**Finding the biaxial strain in the (10-10) plane that gives Sn2SeS (R-3m) a set density**

We sought the biaxial strain in the (10-10) plane at which the density of Sn2SeS (R-3m) reached 5.61 g/cm³ to within 0.01 g/cm³, using PBE calculations in VASP. The available runs covered -3, -2, -1 and 0 % and no other settings.

The first run, at 0 %, gave 5.48 g/cm³.

So far the value had been too low. As stretching a crystal usually lowers its density, the search continued at −2 %, where the result was 5.60 g/cm³.

At −2 %, with 5.60 g/cm³, the target of 5.61 g/cm³ was met. The search took two runs.